Goal: pick, from 11 crystals of three elements, a crystal with a density of 7.45 g/cm³ within 0.10 g/cm³. The density comes from PET-MAD-S 1.6 runs in UPET 0.3.1, one candidate at a time. Each candidate's mean atomic mass is already known and appears below.

```
candidate,structure,mean atomic mass (u)
CdHgS2,C2,94.3
Sr3CaF8,Pm-3m,37.9
KHgCl3,cubic perovskite,69.2
MgIn2As,Cm,82.2
Mg2AgSb,Heusler,69.6
CaHgH3,R3c,48.7
K2CO3,P2_1/c,23.0
YScO3,R3c,36.4
GaAg2Sn,P-6m2,101.0
V2ZnO6,C2/m,29.3
MgZn2O3,Imm2,33.8
```

Among crystals of three elements, those with a higher mean atomic mass mostly have a higher density, according to earlier results. We use this to choose the next candidate.

The first candidate is V2ZnO6, with a density of 4.42 g/cm³.

The result falls short of the target. We move to a higher mean atomic mass and take MgIn2As (82.2 u), which yields 5.48 g/cm³.

To raise the value, we pick a crystal with a higher mean atomic mass, GaAg2Sn at 101.0 u. It gives 8.53 g/cm³.

Fitting a straight line to the last two points gives a mean atomic mass of roughly 94.3 u. Of the remaining crystals, CdHgS2 comes closest at 94.3 u. It yields 6.87 g/cm³.

The search ends without a match. The results so far and the search rule put the wanted crystal at a mean atomic mass between 94.3 u and 101.0 u, but no untried candidate falls in that range. The closest result belongs to CdHgS2, at 6.87 g/cm³.